Screening crystals that contain gallium by band gap

Goal of this workflow: among 13 crystals that contain gallium, find one whose band gap is within 0.2 eV of 7.0 eV. The candidates are calculated one at a time in the unnamed code at the r2SCAN0 level. The geometries going into these calculations come from a prior relaxation with PBEsol. For every candidate the mean atomic mass is known in advance, as shown here.

| candidate | structure | mean atomic mass (u) |
|---|---|---|
| YSc3Ga2N6 | P3m1 | 37.27 |
| ScAlGa2O6 | R3 | 30.74 |
| AlGa2InO6 | R3 | 37.72 |
| YAl3Ga2N6 | P3m1 | 32.78 |
| Ga3In2P5 | R3m | 59.37 |
| Sc4AlGa2InN8 | P2/m | 35.82 |
| Ga3In2As5 | R3m | 81.34 |
| Al2GaInO6 | R3 | 33.45 |
| LuAlGa2O6 | R3 | 43.74 |
| GaInN2 | R-3m | 53.14 |
| Sc4Ga3InN8 | P2/m | 38.49 |
| ScGaCu2O4 | P-3m1 | 38.22 |
| Ga2CuAgSe4 | I-4 | 78.34 |

Among crystals that contain gallium, a higher mean atomic mass has mostly gone with a smaller band gap in earlier results, and the search uses this to choose candidates.

1. For YSc3Ga2N6, the first candidate, we get 2.2 eV.
2. We need to go up, so we try ScAlGa2O6, whose mean atomic mass of 30.74 u is lower. The calculation gives 7.0 eV.

The result lies within the tolerance, which makes this crystal the answer.